## Finding a wanted mean nearest-neighbour distance among crystals that contain calcium

We search 9 crystals that contain calcium for one with a mean nearest-neighbour distance of 3.054 Å, within 0.030 Å. Each candidate is calculated in turn with PBE in GPAW.

The known mean atomic mass of each candidate is given in the following table.

\begin{tabular}{lrr}
\hline
candidate & structure & mean atomic mass (u) \\
\hline
BaCaTi2O6 & P4mm & 36.91 \\
CaPbB4C4 & I422 & 33.86 \\
CaSe2 & I4/mmm & 66.01 \\
BaCaZr2O6 & Fm-3m & 45.59 \\
SrCaF4 & P4/mmm & 33.95 \\
CsCaF3 & cubic perovskite & 46.00 \\
CaMnBi2 & P4/nmm & 128.24 \\
SrCa2MgSi2 & P2\_1/c & 41.38 \\
CaYAgGe & C2/m & 77.37 \\
\hline
\end{tabular}

In earlier results for crystals that contain calcium, a higher mean atomic mass usually came with a larger mean nearest-neighbour distance. The search makes use of this.

1. Our first choice is CsCaF3, with a result of 2.481 Å.
2. Since the value is too low, we move to CaYAgGe, which has a higher mean atomic mass (77.37 u). The result is 2.899 Å.
3. This is too low, so we go to a crystal with a higher mean atomic mass: CaMnBi2, whose mean atomic mass is 128.24 u. It gives 3.060 Å.

This crystal meets the target of 3.054 Å, so the search stops after three runs.